The question addressed here is which biaxial strain in the (001) plane brings the density of Sc2Al3InN6 (Amm2) to 4.804 g/cm³, to within 0.010 g/cm³, and it is answered by a series of PBE calculations with GPAW 26.7.0. Runs are available at -2, -1, 0, +1 and +2 % and at no other setting.

A first calculation at 0 % gives a value of 4.923 g/cm³. As the current result is too high and stretching a crystal usually lowers its density, the search continues on the side this indicates, with +2 %. That run gives 4.809 g/cm³. This lies within the tolerance around the target of 4.804 g/cm³, so the search ends here after two runs.